Finding the biaxial strain in the (001) plane at which NiPt3Si2Ge2 (Pm) has a desired mean nearest-neighbour distance

To establish the biaxial strain in the (001) plane at which the mean nearest-neighbour distance of NiPt3Si2Ge2 (Pm) equaled 2.409 Å to within 0.001 Å, a series of PBEsol calculations was run in VASP 6.6.1. Only the settings -4.5, -3, -1.5 and 0 % were available for the calculations.

The search began at 0 %, which gave 2.411 Å.

Because stretching a crystal usually moves its atoms apart and the last result was too high, the search proceeded to −1.5 %. This run gave 2.409 Å.

This value fell within the tolerance, so the search was concluded after two runs.